## Screening sheets that contain selenium for a given band gap

Problem: which of 14 sheets that contain selenium has a band gap of 0.896 eV within 0.070 eV? The band gap is calculated one candidate at a time with PBEsol+D3 in SIESTA. Values of mean nearest-neighbour distance for the candidates, from earlier calculations:

\begin{tabular}{lrr}
\hline
candidate & form & mean nearest-neighbour distance (Å) \\
\hline
In3Se2S & 2 layers & 2.5924 \\
Bi2Se3 & single layer & 2.9010 \\
AlGa5Te5Se & single layer & 2.5290 \\
Sn4Te3SeS4 & 2 layers & 2.7158 \\
InSe & 3 layers & 2.6532 \\
BiSbSe3 & turned 180°, Se over Sb & 2.8708 \\
Ga4SeS3 & single layer & 2.3613 \\
GaSe & single layer & 2.4482 \\
AlGa10InTe10Se2 & single layer & 2.5460 \\
SnSe2 & single layer & 2.7351 \\
Ga2TeSe & single layer & 2.4996 \\
ZnSnSe2 & single layer & 2.5649 \\
ZnBi2Se4 & 2 layers & 2.7738 \\
In2TeSe & single layer & 2.7367 \\
\hline
\end{tabular}

In earlier results for sheets that contain selenium, the band gap mostly falls as the mean nearest-neighbour distance rises: a larger mean nearest-neighbour distance goes with a smaller band gap. The candidates are chosen accordingly.

AlGa10InTe10Se2 is calculated first. Its band gap is 1.461 eV.

The value is above the target, which calls for a larger mean nearest-neighbour distance. InSe, at 2.6532 Å, gives 0.848 eV.

With this result the crystal matches the target of 0.896 eV within the tolerance, and the search stops.